## Finding the strain along [100] under uniaxial stress at which Sr2TiRuO6 (I4/m) reaches a target density

We look for the strain along [100] under uniaxial stress at which Sr2TiRuO6 (I4/m) has a density of 5.599 g/cm³. A difference of 0.005 g/cm³ is allowed. The runs use MACE-MPA-0 in MACE. Only a fixed set of settings can be used. These are -4.5, -3, -1.5 and 0 %.

The first run, at −4.5 %, gives 5.700 g/cm³.

So far the result is too high. Because stretching a crystal usually lowers its density, the next setting is −3 %. It gives 5.663 g/cm³.

The linear estimate from the last two runs is about −0.4 %. The closest setting we can use is 0 %. There the result is 5.596 g/cm³.

This meets the target. The search is over after three runs.